Our candidates are 11 crystals of space group R3m. The goal is a density of states near the Fermi level of 0.206 states/eV per atom, within 0.020 states/eV per atom. Each calculation uses PBEsol in Quantum ESPRESSO 7.5 and covers one crystal.

We already know the volume per atom of each candidate from earlier calculations:

| candidate | volume per atom (Å³) |
|---|---|
| AlB3Sb2N2 | 13.1 |
| InBAsN | 14.8 |
| Cu3Ag3Sn2 | 16.2 |
| HfTaVC2 | 12.2 |
| In5Sb4As | 33.2 |
| Cd2BiCl | 34.0 |
| SnPbPCl | 26.1 |
| Ti3V2CN4 | 9.0 |
| ZrCrCN | 10.4 |
| Hg2AsCl | 29.8 |
| PtPbTeSe | 24.9 |

Earlier results give us a rule of thumb for crystals of space group R3m. When the volume per atom is larger, the density of states near the Fermi level is mostly lower. This guides which candidate we try.

First candidate: Ti3V2CN4. Its density of states near the Fermi level is 0.484 states/eV per atom. Too high. The next candidate should have a larger volume per atom. We choose PtPbTeSe, whose volume per atom is 24.9 Å³, and get 0.426 states/eV per atom. This is too high, so we go to a crystal with a larger volume per atom. That is Cd2BiCl, with 34.0 Å³. Its result is 0.214 states/eV per atom. This is the crystal we were looking for.